Here 9 crystals that contain cobalt are screened for a formation energy of −0.441 eV/atom, within 0.020 eV/atom. The formation energy of each candidate is computed separately with PBE in VASP. The mean nearest-neighbour distance of each candidate is known from earlier calculations. The following table lists these values.

| candidate | structure | mean nearest-neighbour distance (Å) |
|---|---|---|
| Hf2CoPd2Si4 | Imm2 | 2.442 |
| HfTaCo4Si4 | Cmmm | 2.349 |
| CoNi2IrSi8 | P4mm | 2.348 |
| MnCoPI | P3m1 | 2.396 |
| Co3Bi2Te2 | C2/m | 2.518 |
| MnCoSn4 | I422 | 2.772 |
| Co3NiCu4 | P4/mmm | 2.474 |
| CoNiSeS | P-6m2 | 2.390 |
| Al2CoCu | R3m | 2.499 |

For crystals that contain cobalt, earlier results link mean nearest-neighbour distance and formation energy. Those with a larger mean nearest-neighbour distance mostly have a higher formation energy. This relation guides the choice.

1. The search starts with Co3NiCu4, which gives 0.144 eV/atom.
2. Since the result is too high, CoNi2IrSi8 is chosen next for its smaller mean nearest-neighbour distance of 2.348 Å. It yields −0.435 eV/atom.

The target was −0.441 eV/atom, and this result lies within the tolerance. This crystal is therefore the one that was sought.